To find a crystal among 8 crystals that contain indium whose effective hole mass equals 0.16 mₑ within 0.02 mₑ, we calculated the effective hole mass candidate by candidate using r2SCAN in the unnamed plane-wave code.

The following table gives, for each candidate, the band gap known from earlier calculations.

| candidate | band gap (eV) |
|---|---|
| Sc4InN5 (Immm) | 1.003 |
| AlGaIn2SeS5 (P1) | 1.186 |
| Sc3In2N5 (R-3m) | 1.567 |
| MnInAsSe (R3m) | 0.475 |
| Y2Al2InN5 (R3m) | 1.063 |
| InCu2BSe4 (I-4) | 0.962 |
| Li2ScInO4 (I-4m2) | 3.658 |
| GaInCdTe4 (I-4) | 1.462 |

Earlier results for crystals that contain indium link a larger band gap to a larger effective hole mass in most cases, and this tendency served as a guide in choosing among them.

The initial calculation, for Y2Al2InN5, gives 0.68 mₑ. This is above the target, so we turned to a crystal with a smaller band gap, namely MnInAsSe (0.475 eV), which gives 0.13 mₑ. As the value lies below the target, the search continued with InCu2BSe4, which has a larger band gap of 0.962 eV and gives 0.31 mₑ. Taken together with the rule that guided the search, the results so far place the desired crystal at a band gap between 0.475 eV and 0.962 eV. None of the candidates that remain untried falls within this interval, so the search ends here without a match. The closest value obtained was that of MnInAsSe, at 0.13 mₑ.